We wanted to find the biaxial strain in the (001) plane at which the volume per atom of Si3Ge3N8 (C2) came to 10.21 Å³, within 0.02 Å³, and answered this with PBEsol calculations in Quantum ESPRESSO. Runs could be carried out only at -1.6, -0.8, 0, +0.8 and +1.6 %, so the search was restricted to these settings.

A first run was made at 0 %. It gave 10.44 Å³.

The result so far was too high. Since stretching a crystal usually gives it more volume, the next run used −0.8 %, which gave 10.32 Å³.

From the last two runs, a linear estimate put the target at about −1.53 %. The nearest setting we could use was −1.6 %. It gave 10.20 Å³.

The result was close enough to 10.21 Å³, within the tolerance, and the search stopped here.

For reference, the runs were tabulated as follows, in the sequence in which they were performed.

```
strain (%),volume per atom (Å³)
0,10.44
-0.8,10.32
-1.6,10.20
```